**Ga2SbP (P-4m2): adjusting the biaxial strain in the (001) plane to reach a set density**

For Ga2SbP (P-4m2), we look for the biaxial strain in the (001) plane at which the density comes to 4.988 g/cm³, allowing a deviation of 0.004 g/cm³. Each run uses PET-MAD-S 1.6 in UPET 0.3.1. Calculations are available only at the following settings: 0, +0.5, +1 and +1.5 %.

To start, we try +1.5 %, which gives 4.906 g/cm³.

The value so far is too low. Because stretching a crystal usually lowers its density, the next setting should lie on the side this indicates, so we try +1 %. It gives 4.932 g/cm³.

Next, a straight line through the two latest points suggests about -0.08 %. The nearest available choice, 0 %, yields 4.987 g/cm³.

With this result inside the tolerance, the search ends after three runs.